NiCu7Ag2Pt2 (Pmmm): finding the pressure that gives a wanted lattice parameter c

This entry tracks a search for the pressure that brings the lattice parameter c of NiCu7Ag2Pt2 (Pmmm) to 11.1811 Å, within 0.0100 Å, using PBEsol calculations in CP2K 2026.2. Bear in mind that we can only look at 0, 4, 8, 12 and 16 GPa, since those are the settings for which runs can be done here.

The first run, at 0 GPa, gives 11.2629 Å.

The value so far is too high. Since pressure usually shortens the lattice parameters, the next setting to try is 4 GPa, which gives 11.1863 Å. This is within the tolerance of the target, so the search stops here after two runs.